Target: a mean nearest-neighbour distance of 2.18 Å, within 0.02 Å. Candidates: 14 crystals that contain oxygen. Method: r2SCAN+rVV10 in VASP 6.6.1, one candidate at a time.

Candidates and their known mean atomic mass:

| candidate | structure | mean atomic mass (u) |
|---|---|---|
| LiGaO2 | I4_1/amd | 27 |
| CuSn3O4 | P4mm | 60 |
| Ba2TiPbO6 | P4mm | 63 |
| SiGe3O8 | Pmm2 | 31 |
| BaSrNiMoO6 | F-43m | 48 |
| InAgO | P4/mmm | 80 |
| YClO | P4/nmm | 47 |
| PbO2 | rutile | 80 |
| GaInO2 | P4mm | 54 |
| Sr2NbFeO6 | P4/mmm | 42 |
| Ca2TiSnO6 | R3 | 34 |
| BaWO3 | cubic perovskite | 74 |
| PbO | zinc blende | 112 |
| LaHfNO2 | Pmma | 73 |

In earlier results for crystals that contain oxygen, the mean atomic mass and the mean nearest-neighbour distance mostly rise together. A higher mean atomic mass points to a larger mean nearest-neighbour distance. This guides the search.

The search begins with GaInO2, which gives 2.02 Å. The result is below the target. Next is LaHfNO2, whose mean atomic mass is higher, at 73 u. It gives 2.15 Å. Below the target, so we move to a higher mean atomic mass. InAgO has 80 u and gives 2.27 Å. A straight line through the last two results points to a mean atomic mass of about 75 u. So BaWO3, with 74 u, is next. This gives 2.18 Å. This crystal meets the target of 2.18 Å. The search ends here.